Which of the 12 crystals that contain nickel has a Debye temperature of 466 K, give or take 9 K? I checked one candidate at a time with PET-OMat-S calculations in UPET 0.3.1. Here is the mean nearest-neighbour distance for each candidate, taken from earlier calculations:

| candidate | structure | mean nearest-neighbour distance (Å) |
|---|---|---|
| Hf2CoNi3Si4 | P-4m2 | 2.3834 |
| FeCoNi2 | R-3m | 2.4901 |
| NiP2 | Pa-3 | 2.2190 |
| Ta8CoNi3 | P422 | 2.5580 |
| Fe2NiPt5 | I4/mmm | 2.7181 |
| GaNi2Cu2Ag3 | Pmmm | 2.6124 |
| Ni2Cu3AgSn2 | Pmm2 | 2.6730 |
| MnNi6Pt | Fm-3m | 2.5514 |
| NiPdSn2 | P-3m1 | 2.6472 |
| Co2NiPtSi4 | Pmm2 | 2.3512 |
| TaNi3 | I4/mmm | 2.5675 |
| MnInNiCu | P4/mmm | 2.6365 |

Earlier results for crystals that contain nickel show that those with a larger mean nearest-neighbour distance mostly have a lower Debye temperature, so I used that to guide the choice.

The first candidate was TaNi3, and its Debye temperature came out as 396 K.

To bring the value up, I chose FeCoNi2, with a smaller mean nearest-neighbour distance of 2.4901 Å, and it gave 468 K.

That puts it within the tolerance, so I stopped the search with this crystal.